Goal: find, among 9 crystals of space group Cm that contain sulfur, a crystal whose transverse speed of sound is 1.38 km/s within 0.07 km/s. Calculations use PET-OMAD-S in UPET, one candidate at a time. Candidates and their known mean atomic mass:

| candidate | mean atomic mass (u) |
|---|---|
| ZnHg3Te2SeS | 129.17 |
| Hg4TeSe2S | 140.00 |
| Mg2Cd2Se3S | 67.80 |
| Al2Ga2Se3S3 | 52.65 |
| Mg5TeSeS3 | 42.43 |
| Ti5Se3S | 56.48 |
| Zn3CdTeSe2S | 78.27 |
| Zn4TeSe2S | 72.39 |
| Cd4TeSe2S | 95.91 |

Guiding the choice: in earlier results for crystals of space group Cm that contain sulfur, those with a higher mean atomic mass mostly had a lower transverse speed of sound.

Starting with Mg2Cd2Se3S, the result is 1.79 km/s.

The result lies above the target, so the search moves to a higher mean atomic mass. Zn3CdTeSe2S, at 78.27 u, gives 2.08 km/s.

Moving on, since the result for Zn3CdTeSe2S went away from the target and does not fit the tendency. The mean atomic mass does not settle everything. With the value too high, Cd4TeSe2S comes next for its higher mean atomic mass of 95.91 u, and it gives 1.63 km/s.

Above target, so the next pick is ZnHg3Te2SeS, whose mean atomic mass, 129.17 u, is higher. Result: 1.41 km/s.

Close enough to 1.38 km/s. This crystal is the one, found after four runs.